Using PET-OMAD-S in UPET, we calculate the transverse speed of sound of 12 crystals that contain beryllium one at a time until one comes to 3.96 km/s, within 0.08 km/s.

The table below lists the known mean atomic mass of each candidate.

| candidate | structure | mean atomic mass (u) |
|---|---|---|
| BeCd3Se2S2 | P3m1 | 71.04 |
| BeAu | CsCl type | 102.99 |
| MgBeCdS3 | P3m1 | 40.32 |
| NaBe2Ge2 | P4/nmm | 37.25 |
| ZrBe5 | P6/mmm | 22.71 |
| BeCdSi2As4 | I-4 | 59.66 |
| ZnBeS2 | I-42d | 34.63 |
| Be3Cd3Se5S | P3m1 | 65.93 |
| BeHgS2 | P-4m2 | 68.43 |
| BeCdSeS | Pmm2 | 58.11 |
| BeCd2Se3 | I-4m2 | 78.46 |
| Be4TeS3 | P-43m | 32.48 |

To choose the next candidate, we rely on a trend seen in earlier results for crystals that contain beryllium: a higher mean atomic mass mostly comes with a lower transverse speed of sound.

1. Our first choice is BeCdSi2As4. Its transverse speed of sound is 2.91 km/s.
2. To bring the result up, we choose ZnBeS2, whose mean atomic mass is lower at 34.63 u. The calculation gives 3.66 km/s.
3. Going by a linear estimate through the last two results, the target lies at a mean atomic mass near 24.62 u. Among the remaining crystals, ZrBe5 is closest with 22.71 u, and it gives 5.16 km/s.
4. A straight line through the last two results puts the target at a mean atomic mass of about 32.25 u. Of the candidates left, Be4TeS3 comes nearest (32.48 u), and it gives 3.95 km/s.

This crystal meets the target of 3.96 km/s within the tolerance, which ends the search after four runs.